We search 13 crystals of space group R3m that contain oxygen for one with a formation energy of -2.40 eV/atom within 0.08 eV/atom, calculating formation energy with AM05 in SIESTA for one candidate at a time. From earlier calculations, the candidates have the following mean nearest-neighbour distances:

| candidate | mean nearest-neighbour distance (Å) |
|---|---|
| AlInO3 | 1.9491 |
| LaTa3Pb3O12 | 2.0658 |
| Ca3LaTa3O12 | 2.0301 |
| Sr2SeSO2 | 2.0459 |
| Hf3GeO8 | 1.8527 |
| Sr3LaTa3O12 | 2.0594 |
| FePO3 | 1.7261 |
| Ti3GeO8 | 1.7803 |
| Ba3LaTa3O12 | 2.0876 |
| Mg2SeSO2 | 1.9670 |
| VPO3 | 1.7476 |
| NiPO3 | 1.7386 |
| PbTiO3 | 2.0101 |

Among crystals of space group R3m that contain oxygen, previous calculations indicate that those with a larger mean nearest-neighbour distance mostly have a lower formation energy, which is used to select the next candidate.

The first candidate, Ba3LaTa3O12, gives a formation energy of -3.17 eV/atom. The last value lies below the target. Moving to a smaller mean nearest-neighbour distance, AlInO3 (1.9491 Å) is calculated, and -2.24 eV/atom is obtained. A linear estimate in mean nearest-neighbour distance gives about 1.9729 Å. The best match left is Mg2SeSO2 (1.9670 Å), with -1.15 eV/atom. The result for Mg2SeSO2 moved away from the target, contrary to the rule of thumb, indicating that mean nearest-neighbour distance is not the only factor. Since the result is too high, the next candidate has a larger mean nearest-neighbour distance. LaTa3Pb3O12, with 2.0658 Å, gives -2.48 eV/atom. With this result, the crystal matching the target of -2.40 eV/atom is found.